This section determines, by PBE calculations in VASP 6.6.1, the pressure that brings the Fermi velocity of NbC (rock salt) to 8.036 ×10⁵ m/s with a tolerance of 0.010 ×10⁵ m/s. It should be borne in mind that the workflow permits runs at 0, 2.5, 5, 7.5 and 10 GPa alone.

Starting at 0 GPa yields 7.812 ×10⁵ m/s. The first run was made at one end of the range of settings, and its value came out too low. Only settings on one side of it therefore remain, so 5 GPa was run next, giving 7.929 ×10⁵ m/s. On a linear estimate from the two most recent runs, the target lies near 9.6 GPa. A run at 10 GPa, the nearest available setting, gives 8.037 ×10⁵ m/s. With this the target of 8.036 ×10⁵ m/s is met to within tolerance, and no further runs are needed.